My goal was a volume per atom of 15.583 Å³ for WMo3 (C2/m), within 0.010 Å³, by adjusting the biaxial strain in the (010) plane. I did the calculations in VASP 6.6.1 at the r2SCAN level. Of all the settings, only -1.5, -1, -0.5 and 0 % are open to me for runs.

I started at 0 % and got 15.765 Å³.

The value so far was too high. Since stretching a crystal usually gives it more volume, I knew which side to go to, and the next run at -1 % gave 15.587 Å³. Close enough to the target, so I stopped here.